Which of 14 crystals of space group Fm-3m has a volume per atom of 48.007 Å³, within 0.900 Å³? This is found by calculations with PET-OMat-S in UPET 0.3.1, one candidate at a time. For each candidate, the mean atomic mass is known in advance. The values are as follows.

\begin{tabular}{lr}
\hline
candidate & mean atomic mass (u) \\
\hline
Ba2CaOsO6 & 60 \\
SrLaNi2S6 & 54 \\
Cs2ZrI6 & 124 \\
K2TaCl6 & 52 \\
LaMgNi2S6 & 47 \\
La2AlFeO6 & 46 \\
Co7Pt & 76 \\
Cs2TaCl6 & 73 \\
LaScAl2O6 & 33 \\
La2MnNiO6 & 49 \\
BaSrTi2O6 & 42 \\
BaTi2PbO6 & 54 \\
Rb2TaCl6 & 63 \\
Cr3Fe & 53 \\
\hline
\end{tabular}

It has been found for crystals of space group Fm-3m that, where the mean atomic mass is higher, the volume per atom is mostly larger as well. This guides the search.

1. A first calculation is made for Ba2CaOsO6. It gives 15.120 Å³.
2. The value is too low. The next candidate, Cs2ZrI6, has a higher mean atomic mass (124 u). For it, 48.252 Å³ is obtained.

This is the crystal that was looked for, and the search ends.